There are 8 point defects in crystals that contain nitrogen to choose from, and the target is a defect formation energy of −4.29 eV, within 0.20 eV. Each candidate gets its own PET-OMAD-S+D3(BJ) calculation in UPET.

Earlier calculations already give the outward shift of the neighbours of each candidate, as the table shows.

```
candidate   crystal structure                                               defect  mean outward shift of neighbours (Å)
GaInN2                    R3m  N vacancy (next to 3 Ga and 1 In), cell of 27 atoms                                  0.01
ScInN2                   R-3m                  Sc-on-In antisite, cell of 32 atoms                                 −0.04
GaIn2N3                    Pm            N vacancy (site 4 of 6), cell of 23 atoms                                 −0.02
Si3Ge3N8                 R-3m    Ge-on-Si antisite (6-fold site), cell of 28 atoms                                  0.06
YSc4GaN6                 P2/m            N vacancy (site 3 of 4), cell of 23 atoms                                  0.06
Al6As3PN2                P31m                  Al-on-As antisite, cell of 36 atoms                                  0.04
ZrSi3Ge2N8                 Cc    Si-on-Ge antisite (site 2 of 2), cell of 28 atoms                                 −0.08
AlGa6P4N3                 R3m    Al-on-Ga antisite (site 2 of 6), cell of 42 atoms                                  0.01
```

Previous results offer a hint for point defects in crystals that contain nitrogen: where the outward shift of the neighbours is larger, the defect formation energy is mostly higher too.

1. To begin, the Ge-on-Si antisite in Si3Ge3N8 is calculated. Its defect formation energy is 2.56 eV.
2. Too high, then. Next is the Sc-on-In antisite in ScInN2, whose outward shift of the neighbours of −0.04 Å is smaller, and it yields −4.37 eV.

This is the crystal the search was looking for, found after two runs.